The minimum direct gap of SnO2 (rutile) depends on the biaxial strain in the (110) plane. We look for the setting that gives 0.31 eV, within 0.05 eV. Each run uses PBEsol in VASP. The runs exist for 0, +1.2, +2.4 and +3.6 %, and for no other settings.

We start at 0 %. The result is 0.88 eV. The first run used a setting at one end of the range and gave a value that is too high. Only settings on one side remain. The next run therefore uses +2.4 %, which gives 0.42 eV. The change helps, but too little. The next run goes further, to +3.6 %, and yields 0.19 eV. No setting meets the target of 0.31 eV. The settings +2.4 % and +3.6 % are neighbours, and the target lies between their results. Neither result falls within the tolerance. The closest is +2.4 %, with 0.42 eV. A straight line between the two results reaches 0.31 eV at about +3.0 %.